Searching over the biaxial strain in the (001) plane for a target band gap in Ga3AlN4 (P-43m)

The task is to find the biaxial strain in the (001) plane at which Ga3AlN4 (P-43m) has a band gap of 3.68 eV, within 0.01 eV. The calculations are carried out with HSE06@PBE in GPAW 26.7.0. Before these calculations, all structures were relaxed using PBEsol. The set of available settings is limited to -0.8, 0, +0.8 and +1.6 %.

At +0.8 %, the first calculation gives 3.54 eV.

This is too low. With only one run it is not clear which way to go, so a second run is made at -0.8 %. It gives 3.68 eV. That is within the tolerance, so the search finishes after two runs.